Which biaxial strain in the (001) plane gives Mg3Zn2Cd3O8 (Pmm2) a band gap of 1.429 eV, within 0.007 eV? We find out by calculation with r2SCAN in GPAW 26.7.0. Runs are available only at -3, -1.5, 0, +1.5 and +3 %.

First run: at 0 %, the result is 1.511 eV.

Too high so far. We cannot yet tell which way to move. The second run, at +3 %, yields 1.427 eV.

This falls within the tolerance. No further runs are needed.